The question addressed is at which pressure the mean nearest-neighbour distance of Co3PtSi2Ge2 (Pm) reaches 2.2947 Å, within 0.0020 Å. This is answered by PBEsol calculations in Quantum ESPRESSO 7.5. For this question, results can be obtained at 0, 3, 6 and 12 GPa only.

A first run was made at 12 GPa, giving 2.2757 Å.

It is known that pressure usually brings the atoms closer together. As the current value is too low, 6 GPa is chosen for the next run, and a value of 2.2934 Å is obtained.

The value is accepted, since it falls within the tolerance of the target. The search ends after two runs.